Which crystal, of 15 crystals of two elements, reaches a minimum direct gap of 1.1 eV, within 0.2 eV? Candidates are calculated singly with MS2 in GPAW. Atomic positions and cells were first relaxed with PBEsol. Candidates with their known mean atomic mass:

\begin{tabular}{lr}
\hline
candidate & mean atomic mass (u) \\
\hline
ZnTe (P6\_222) & 96 \\
SiGe (zinc blende) & 50 \\
InBr (Cmcm) & 97 \\
MgO (wurtzite) & 20 \\
FeTe2 (Pnnm) & 104 \\
BN (wurtzite) & 12 \\
CdTe (P6\_222) & 120 \\
SiO2 (P3\_221) & 20 \\
CdSe2 (Pa-3) & 90 \\
K3Sb (Fm-3m) & 60 \\
TiO2 (P4\_2/mnm) & 27 \\
HfO2 (fluorite) & 70 \\
GaAs (zinc blende) & 72 \\
GaP (wurtzite) & 50 \\
AlSb (wurtzite) & 74 \\
\hline
\end{tabular}

Earlier results for crystals of two elements suggest that a higher mean atomic mass usually comes with a smaller minimum direct gap. The search uses this.

Starting with CdTe gives 0.5 eV.

The last result is too low. A lower mean atomic mass points to FeTe2 (104 u), which gives 0.8 eV.

Linear estimate: a mean atomic mass of about 88 u. Nearest remaining candidate: CdSe2, at 90 u. Result: 1.3 eV.

That matches 1.1 eV within the tolerance. The search stops after three runs.